This section describes a search: at which pressure does the band gap of AlB3N4 (Imm2) come to 3.04 eV, within 0.01 eV? The calculations were done with r2SCAN+rVV10, using the unnamed plane-wave code. For this question the available settings are 0, 1, 2 and 4 GPa. Intermediate values cannot be run.

The search begins at 1 GPa, with a result of 2.95 eV. Since the result is too low and the direction is not yet known, a second run follows at 4 GPa, giving 2.74 eV.

A linear estimate from the last two runs puts the target near -0.3 GPa. We run at 0 GPa, the closest setting available, and get 3.04 eV. The result lies within the tolerance, which completes the search after three runs.